Locating the strain along [0001] under uniaxial stress at which BN (wurtzite) attains a given elastic constant C13

To establish the strain along [0001] under uniaxial stress that gives BN (wurtzite) an elastic constant C13 of 50 GPa (tolerance 2 GPa), a series of PBEsol calculations was performed with Quantum ESPRESSO 7.5. Runs are available at 0, +1.2, +2.4 and +3.6 % and at no other settings.

An initial calculation at 0 % returned 61 GPa.
An extreme setting was used for the first run, and its value exceeded the target. The remaining candidates therefore all lay to one side of it. Moving to +2.4 % gave 40 GPa.
From a linear estimate through the last two runs, the target should be reached at roughly +1.3 %. At +1.2 %, the closest accessible setting, the value was 50 GPa.
With this value inside the tolerance, the search was concluded.

All of the runs discussed so far are collected in the following table, in the sequence in which they were performed.

```
strain (%),C13 (GPa)
0,61
2.4,40
1.2,50
```